Calculations with PET-OMAD-S in UPET 0.3.1 were made, one candidate at a time, to find which of 9 crystals with the fcc structure had a longitudinal speed of sound of 6.29 km/s within 0.20 km/s.

The table below lists the volume per atom of each candidate, taken from earlier calculations.

| candidate | volume per atom (Å³) |
|---|---|
| Sr | 51.97 |
| Mg | 22.53 |
| Pb | 30.06 |
| Al | 16.18 |
| Fe | 9.86 |
| Cu | 11.32 |
| Pd | 14.54 |
| Rh | 13.48 |
| Be | 7.92 |

The candidates were ordered using earlier results for crystals with the fcc structure: in those, a larger volume per atom mostly meant a lower longitudinal speed of sound.

First, Pd was calculated: 4.53 km/s. Too low, so the search moved to a smaller volume per atom, choosing Be at 7.92 Å³. It gave 12.26 km/s. A linear estimate from the last two results pointed to a volume per atom of about 13.03 Å³. The nearest remaining candidate was Rh (13.48 Å³), which gave 6.36 km/s. This was the crystal that was sought, and the search stopped after three runs.